The question here is at which biaxial strain in the (0001) plane the mean nearest-neighbour distance of GeTe (R3m) reaches 2.8176 Å, within 0.0030 Å. I answered it with PBE calculations in GPAW 26.7.0. I could run the calculations only at the following settings: -2, -1, 0, +1 and +2 %.

At −1 %, the first calculation yielded 2.8330 Å. It is known that stretching a crystal usually moves its atoms apart. Because the current value was too high, this pointed to −2 % as the next setting, and the run there gave 2.8190 Å. This is within the tolerance, so the search ended there after two runs.